The goal is a volume per atom of 48.976 Å³, within 0.900 Å³, among 14 crystals that contain bromine. The candidates are calculated one by one with PBE in the unnamed plane-wave code.

For guidance, the table below gives the known mean atomic mass of each candidate.

```
candidate	mean atomic mass (u)
Te6Br2O11 (Cmcm)	58.0
Ba2IBrF2 (P4mm)	86.6
CsTlBrF2 (Imm2)	91.0
Ag3Br2F (P-3m1)	83.7
La2SbBrF2 (P4mm)	86.2
K2Li2AsBr (R3m)	41.2
CsRb3K2Br6 (Cmmm)	78.9
Ba2IBrF2 (P2_1/m)	86.6
CsPbI2Br (P4/mmm)	134.8
CaBr2 (rutile)	66.6
CsBa2AsBr2 (P-6m2)	107.0
Cs4NbBiBr3Cl9 (Cm)	77.3
NaLiBrCl (R3m)	36.3
Cs2PdBr4 (P4/mmm)	98.8
```

Since earlier results for crystals that contain bromine show that those with a higher mean atomic mass mostly have a larger volume per atom, we let the mean atomic mass guide which candidate comes next.

1. For Ba2IBrF2 (P2_1/m), the first candidate, the calculation yields 28.183 Å³.
2. Because the result is too low, we choose CsPbI2Br next, whose mean atomic mass of 134.8 u is higher. Its value is 49.217 Å³.

That matches the target of 48.976 Å³ closely enough, and this crystal is the one the search was after.